To find a crystal among 8 crystals that contain germanium with a band gap of 2.7 eV (within 0.1 eV), candidates were calculated one after another at the r2SCAN level using VASP. The geometries were taken from earlier relaxations performed with PBEsol. The table below gives the known mean atomic mass for all candidates.

```
candidate,structure,mean atomic mass (u)
CaSc2Ge2,P4mm,55
LaAuGe,P6_3mc,136
GeSn2C,R3m,81
GeSb2Te4,R-3m,118
Ge2SiN4,spinel,33
SiGe5N8,R-3m,36
Al3Pd3PtGe,R3,83
Si2GeSn3N8,Pm,43
```

In earlier results for crystals that contain germanium, crystals with a higher mean atomic mass mostly had a smaller band gap, which guides the selection here.

1. Calculated first, Al3Pd3PtGe has a band gap of 0.0 eV.
2. With the result below the target, we turned to SiGe5N8, whose mean atomic mass of 36 u is lower, and found 2.7 eV.

This crystal is therefore the one that was looked for, and the search ends after two runs.